# Adjustment of the transverse strain of MgCd4Te3Se2 (I-4m2) by strain along [110] under uniaxial stress

The aim is to determine the strain along [110] under uniaxial stress for which MgCd4Te3Se2 (I-4m2) attains a transverse strain of 0.64 %, within a tolerance of 0.06 %. The calculations are carried out in UPET 0.3.1 with PET-OMAD-S. Calculations are available only at the following settings: -1.5, -0.75, +0.75 and +1.5 %.

The first run, at +0.75 %, gives -0.31 %. So far the result is too low. It is known that a crystal that is stretched in one direction usually shrinks across it. The search therefore moves to -1.5 %, which yields 0.63 %. This lies within the tolerance around the target of 0.64 %, and the search ends after two runs.